### Pressure required for a given density of Cd5Te4Se (I4/mmm)

Calculations with r2SCAN in VASP 6.6.1 determine which pressure brings the density of Cd5Te4Se (I4/mmm) to 7.370 g/cm³, within 0.020 g/cm³. For this search, runs are limited to 0, 1, 2, 3 and 4 GPa.

At 1 GPa, the first calculation yields 7.146 g/cm³.

With the result too low, the search turns to the side indicated by physics: pressure raises the density. Accordingly, 3 GPa is run next and returns 7.372 g/cm³.

The run at 3 GPa gives 7.372 g/cm³, which meets the target of 7.370 g/cm³. The search is complete after two runs.